Calculations with PBEsol in VASP 6.6.1 are used to find the strain along [1-100] under uniaxial stress that gives Si3GeSnC3 (P3m1) a uniaxial stress of 1.553 GPa, with a tolerance of 0.200 GPa. Runs are available at -1, -0.5, +0.5 and +1 % and at no intermediate or further settings.

The run at +0.5 % is the first and gives 0.752 GPa. Because more stretching needs more tensile stress, a value that is too low indicates which side to search. The next setting was +1 %, and the result was 1.585 GPa. This is sufficiently close to the target of 1.553 GPa, so the search ends after two runs. By interpolation between the runs, the value 1.553 GPa corresponds to about +0.981 %.